Using UPET 0.3.1 with PET-OMAD-S, we search for the share of W replaced by Mo at which WO3 (ReO3 type) has a density of 5.31 g/cm³, to within 0.10 g/cm³. Runs can be done at 0, 33.3, 66.7 and 100 %, but not at any setting in between or beyond.

A first calculation at 100 % yields 4.39 g/cm³.

The first run used the setting at one end of the range, and its value came out too low. That leaves only settings on one side, so the next run uses 33.3 %. It gives 6.12 g/cm³.

A linear estimate from the last two runs points to about 65 %. We use 66.7 %, the nearest setting we can run, and obtain 5.26 g/cm³.

That falls close enough to 5.31 g/cm³, and the search is done.